## A target ionisation energy among films with (010) faces

The aim here is to find, among 11 films with (010) faces, one with an ionisation energy of 5.60 eV to within 0.10 eV. Each candidate is calculated in turn using PBEsol in VASP.

For reference, the following table lists the band gap of each candidate, taken from earlier calculations.

<table>
<tr><th>candidate</th><th>crystal structure</th><th>film</th><th>band gap (eV)</th></tr>
<tr><td>Ti2N2O(010)</td><td>Cc</td><td>10.2 Å</td><td>1.6</td></tr>
<tr><td>SnSiO4(010)</td><td>–</td><td>9 Å, O at the surface</td><td>2.0</td></tr>
<tr><td>Cd4Te2SeS(010)</td><td>Cm</td><td>4.4 Å</td><td>2.0</td></tr>
<tr><td>SiGeSn2O8(010)</td><td>Cmm2</td><td>9.6 Å</td><td>0.8</td></tr>
<tr><td>AlIn4Sb3As2(010)</td><td>Cm</td><td>8.9 Å</td><td>0.9</td></tr>
<tr><td>GaIn2P3(010)</td><td>Imm2</td><td>6.1 Å</td><td>0.5</td></tr>
<tr><td>In3SbAsP(010)</td><td>Imm2</td><td>10.9 Å</td><td>0.5</td></tr>
<tr><td>MgCd3Ge4N8(010)</td><td>–</td><td>14 Å, Mg at the surface</td><td>1.1</td></tr>
<tr><td>Al2GaInSb2P2(010)</td><td>Cm</td><td>8.3 Å</td><td>0.9</td></tr>
<tr><td>SrCaCd4Sb4(010)</td><td>C2/m</td><td>7.0 Å</td><td>0.4</td></tr>
<tr><td>BaAg2SnSe4(010)</td><td>I222</td><td>7.4 Å</td><td>1.3</td></tr>
</table>

Among films with (010) faces, earlier results indicate that the band gap and the ionisation energy tend to rise together. This is used to guide the choice.

The first candidate is AlIn4Sb3As2(010), with an ionisation energy of 4.80 eV. With the result below the target, we try MgCd3Ge4N8(010), whose band gap of 1.1 eV is larger. Its result is 5.51 eV. This is the crystal we were looking for, so the search stops here.